### SiGe4Sn3 (Cm): adjusting biaxial strain in the (001) plane to reach a given mean nearest-neighbour distance

I ask at which biaxial strain in the (001) plane the mean nearest-neighbour distance of SiGe4Sn3 (Cm) reaches 2.5209 Å, within 0.0009 Å, and answer it with r2SCAN calculations in the unnamed plane-wave code. For this question I am restricted to runs at -1, -0.5, 0, +0.5 and +1 %.

The first run, at 0 %, gives 2.5157 Å. Because stretching a crystal usually moves its atoms apart, a value that is too low tells me which side to search. I choose +1 % and obtain 2.5249 Å.

A linear estimate from the last two runs puts the target near +0.57 %. I run at +0.5 %, the closest available setting, and get 2.5203 Å. The result falls inside the tolerance, and I stop the search at this point.